We want the minimum direct gap of YAlO3 (R-3c) at 5.00 eV, within 0.02 eV, and need the shear strain between [0001] and [1-100] that gets us there. Method: PBEsol, program: VASP. The available settings are limited to 0, +1.12, +2.25 and +3.38 %, and the answer must be sought among these.

Run 1 at 0 % gives 5.08 eV. Since the first run already used an extreme setting and its value was too high, the search can only move one way. +1.12 % is next and gives 4.99 eV. That is within the tolerance, so the search stops here after two runs. If we interpolate between the runs, the exact value of 5.00 eV falls at about +1.00 %.